Which of 10 crystals of space group Cm that contain tin has a volume per atom of 21.06 Å³, within 0.30 Å³? The volume per atom is calculated with SCAN in VASP, one candidate at a time. The mean atomic mass of each candidate is already known and is listed below.

```
candidate,mean atomic mass (u)
Sn4Pb2Se5S,110
Ge3SnTe4,106
Ge2Sn3,100
Si4GeSn3,68
Si5Sn3,62
Si6GeSn5,70
Si3Ge2Sn3,73
Ge5Sn3,90
ZnCdSn2O6,51
Si2Ge3Sn3,79
```

The choice is guided by earlier results for crystals of space group Cm that contain tin: those with a higher mean atomic mass mostly have a larger volume per atom. Starting with Ge2Sn3, the volume per atom comes out as 30.18 Å³. ZnCdSn2O6 follows, as its mean atomic mass of 51 u is lower and the last result was too high. The result is 12.97 Å³. Using a straight line through the last two results, the target mean atomic mass is about 74 u. Among the remaining candidates Si3Ge2Sn3 is closest, at 73 u, and yields 25.96 Å³. Since the result is too high, Si5Sn3 is chosen for its lower mean atomic mass (62 u). It gives 24.99 Å³. After four runs, no crystal matching the target of 21.06 Å³ was found. The results and the search rule place the required mean atomic mass between 51 u and 62 u. No remaining candidate lies in this interval. Closest so far: Si5Sn3, with 24.99 Å³.